# Finding the biaxial strain in the (001) plane that gives AlNi2Cu3 (Pm) a chosen in-plane stress

The biaxial strain in the (001) plane is varied until the in-plane stress of AlNi2Cu3 (Pm) comes to 6.0 GPa, within 0.7 GPa. The runs use PET-OMat-S in UPET. Only -2.4, -1.2, +1.2 and +2.4 % are possible as settings for the runs.

At -1.2 %, the first value is -3.8 GPa. So far the result is too low. It is known that more stretching needs more tensile stress. This points to +2.4 % as the next setting, which gives 6.1 GPa. This result is close enough to the target, so no further run is needed. Between the runs, the value would be exactly 6.0 GPa at about +2.36 %, by interpolation.